The task is to pick from 9 crystals of space group P-3m1 that contain arsenic the one whose density is 6.10 g/cm³, to within 0.10 g/cm³. Each candidate in turn is calculated with PBEsol, using VASP. We already have the mean atomic mass for all candidates. The table lists it.

```
candidate   mean atomic mass (u)
As3Se2S                     69.1
SrEuAu2As2                 130.6
Mn2SbAs                     76.6
AlIn2As3                    80.2
Al3AsP2                     36.3
BaCd2As2                   102.4
KEuPt2As2                  121.8
In3AsP2                     80.2
Ga3AsP2                     57.7
```

Earlier results on crystals of space group P-3m1 that contain arsenic show mean atomic mass and density rising together in most cases. So a higher mean atomic mass points to a higher density.

First comes SrEuAu2As2, with a result of 9.30 g/cm³. We need to come down, so we choose Mn2SbAs, whose mean atomic mass is lower, at 76.6 u. This gives 7.63 g/cm³. That is too high. So we take a crystal with a lower mean atomic mass: Ga3AsP2, at 57.7 u. It gives 5.57 g/cm³. Assuming a straight line through the last two results, the target lies at a mean atomic mass of about 62.6 u. We pick As3Se2S, whose mean atomic mass of 69.1 u is closest, and get 5.73 g/cm³. This search found nothing. The target was 6.10 g/cm³. Read with the search rule, the results so far put the mean atomic mass of the wanted crystal between 69.1 u and 76.6 u. No remaining candidate has a mean atomic mass in that range. The nearest result was 5.73 g/cm³, for As3Se2S.